### Target mean nearest-neighbour distance for TaP (WC type) through adjustment of the thickness of a film with (11-20) faces

For TaP (WC type), we search for the thickness of a film with (11-20) faces that brings the mean nearest-neighbour distance to 2.491 Å within 0.001 Å. Each run is a PBEsol calculation in GPAW. Keep in mind that calculations can be run only at 6.6, 8.2, 9.9 and 11.5 Å, so the answer has to be one of these settings.

The search begins at 8.2 Å, with a result of 2.478 Å. The result lies below the target, but a single run says nothing about the direction. A second run at 6.6 Å gives 2.463 Å. That took us further from the target, so the next run is at 11.5 Å instead, giving 2.491 Å. The result lies within the tolerance, which completes the search after three runs.